# A screen of crystals of space group Pmmm for a chosen longitudinal speed of sound

Among 17 crystals of space group Pmmm, we looked for one with a longitudinal speed of sound of 9.1 km/s, within 0.2 km/s. The longitudinal speed of sound was calculated with PET-OMAD-S in UPET, candidate by candidate. We started from earlier results. The table gives the mean nearest-neighbour distance for each candidate.

| candidate | mean nearest-neighbour distance (Å) |
|---|---|
| Ti2CdPb | 2.95 |
| Al5Cu | 2.72 |
| Ti7TaSi8 | 2.60 |
| YScB4 | 2.07 |
| TiSi3O8 | 1.79 |
| HfTi2NbSi4 | 2.60 |
| TiTaAl2 | 2.78 |
| ZrTi7Si8 | 2.63 |
| YVB4 | 1.97 |
| W2SiGeO8 | 1.88 |
| Nb3Al5 | 2.73 |
| TiTaW2 | 2.75 |
| ZrTi3Si4 | 2.63 |
| Al5Ru | 2.60 |
| LiYZnP2 | 2.55 |
| Ta3VC4 | 2.16 |
| SnPb3Se2S2 | 2.97 |

We relied on a trend seen in crystals of space group Pmmm. Where the mean nearest-neighbour distance was larger, the longitudinal speed of sound was mostly lower. The next candidate was picked on that basis.

We started with LiYZnP2. It gave 5.5 km/s.

Below the target. A crystal with a smaller mean nearest-neighbour distance was needed. We took TiSi3O8 (1.79 Å), which gave 10.8 km/s.

The linear estimate gave a mean nearest-neighbour distance of about 2.03 Å. YScB4, at 2.07 Å, was the nearest candidate left. Its result was 9.1 km/s.

This crystal met the target of 9.1 km/s. The search ended.